**A wanted volume per atom for W4TeSe7 (P3m1) by adjusting the biaxial strain in the (0001) plane**

Sought: the biaxial strain in the (0001) plane that brings the volume per atom of W4TeSe7 (P3m1) to 20.908 Å³, within 0.070 Å³. Each run uses PBE+D3(BJ) in VASP. The available settings are 0, +1, +2 and +3 %. No other setting can be run.

The first run, at 0 %, gives 20.378 Å³. It is known that stretching a crystal usually gives it more volume. Because the current value is too low, the next run used +2 % and obtained 21.038 Å³. The target lies between the results at 0 % and +2 %, so +1 % comes next. It gives 20.707 Å³. No setting reaches the target. The neighbouring settings +1 % and +2 % bracket 20.908 Å³, but neither result is within the tolerance. The closer one is +2 %, at 21.038 Å³, and a straight line between the two results would reach the target at about +1.6 %.

For reference, the runs described so far are listed below in the order of their execution.

```json
[
  {"strain (%)": 0, "volume per atom (Å³)": 20.378},
  {"strain (%)": 2, "volume per atom (Å³)": 21.038},
  {"strain (%)": 1, "volume per atom (Å³)": 20.707}
]
```